Picking a crystal by lattice parameter a from among crystals of space group I-4m2 that contain sulfur

The question here is which of 11 crystals of space group I-4m2 that contain sulfur has a lattice parameter a of 4.008 Å, within 0.020 Å. We calculate the lattice parameter a one candidate at a time with PBE+D3(BJ) in CP2K. For every candidate we already know the mean atomic mass, listed below.

| candidate | mean atomic mass (u) |
|---|---|
| Zn2CdS3 | 56.56 |
| LaAlS3 | 52.41 |
| In2CuAsS2 | 72.04 |
| Hg5TeSe2S2 | 135.26 |
| Mg3SeS2 | 36.00 |
| Hg3SeS2 | 124.14 |
| Mg5TeSe2S2 | 47.12 |
| Zn3SeS2 | 56.54 |
| In2CuPS2 | 64.71 |
| Cd5TeSe2S2 | 91.17 |
| In2CuSbS2 | 79.84 |

Earlier results for crystals of space group I-4m2 that contain sulfur show that those with a higher mean atomic mass mostly have a larger lattice parameter a, and we use this to guide the choice.

Our first choice is In2CuAsS2, and we get 4.106 Å.

The result exceeds the target. The next choice, Zn3SeS2, has a lower mean atomic mass of 56.54 u and gives 3.880 Å.

From the last two results, a straight line says we need a mean atomic mass of roughly 65.32 u. Among the remaining crystals, In2CuPS2 is nearest with 64.71 u. Its result is 4.041 Å.

Linearly, the last two results point to a mean atomic mass near 63.04 u. The closest candidate still open is Zn2CdS3 at 56.56 u, which gives 3.903 Å.

After four runs, the picture is this. Based on our results and the rule behind the search, the wanted crystal should have a mean atomic mass between 56.56 u and 64.71 u. When we check the untried candidates, not one of them has a mean atomic mass in that interval. So we close the search without finding it. For reference, the closest value we saw was In2CuPS2's, 4.041 Å.